**Determination of the biaxial strain in the (0001) plane required for a target band gap in WMoS4 (P-6m2)**

For WMoS4 (P-6m2), the biaxial strain in the (0001) plane required to bring the band gap to 1.33 eV, within 0.01 eV, was established by a series of HSE06@PBE calculations with GPAW. Prior to these calculations, all structures were relaxed at the PBE+D3(BJ) level. Only the settings -2, -1, 0, +1 and +2 % could be sampled in the calculations.

The first calculation, performed at 0 %, yielded 1.29 eV.
The value was too low. To establish the direction of the change, a further run was carried out at -1 %, which gave 1.31 eV.
A linear estimate from the previous two runs suggests -2.0 %. Accordingly, -2 % was chosen as the nearest available setting, yielding 1.33 eV.
The search was completed after three runs, the setting -2 % giving 1.33 eV, which satisfies the target.

A complete list of the runs, given in the order of execution, is provided in the table below.

| strain (%) | band gap (eV) |
|---|---|
| 0 | 1.29 |
| -1 | 1.31 |
| -2 | 1.33 |